Identifying a crystal with a prescribed effective hole mass among crystals of space group R-3m

The goal was to identify which of 12 crystals of space group R-3m has an effective hole mass of 2.21 mₑ to within 0.08 mₑ. For this purpose, the effective hole mass was calculated with PBE in SIESTA, one candidate after another.

The table below lists the band gap of each candidate, as known from earlier calculations.

| candidate | band gap (eV) |
|---|---|
| Mg4Zn3O7 | 1.959 |
| MnCdS2 | 0.384 |
| ScZn2Al3O8 | 3.523 |
| Rb2Sn2O3 | 1.302 |
| Na2Sn2O3 | 1.582 |
| ScGaN2 | 1.482 |
| ZnGeN2 | 0.577 |
| Y4Hf3SnO14 | 3.480 |
| Sc4InN5 | 0.481 |
| ZrGe5N8 | 0.334 |
| SrMgF4 | 5.601 |
| K2Sn2O3 | 1.291 |

For crystals of space group R-3m, a larger band gap has mostly been found alongside a larger effective hole mass in earlier results, which informed the order in which candidates were examined. The first candidate, Na2Sn2O3, gives an effective hole mass of 0.25 mₑ. This is below the target, so we turned to a crystal with a larger band gap, namely SrMgF4 (5.601 eV), which gives 3.44 mₑ. A straight line through the last two results puts the target at a band gap of about 4.051 eV. Of the candidates left, ScZn2Al3O8 comes nearest, with 3.523 eV. It gives 1.39 mₑ. The search does not yield a crystal with the desired properties. On the basis of the results already in hand and the rule that directed the choice of candidates, such a crystal would have a band gap from 3.523 eV to 5.601 eV, but none of the untried candidates lies in this range. The nearest approach to it came from ScZn2Al3O8, with 1.39 mₑ.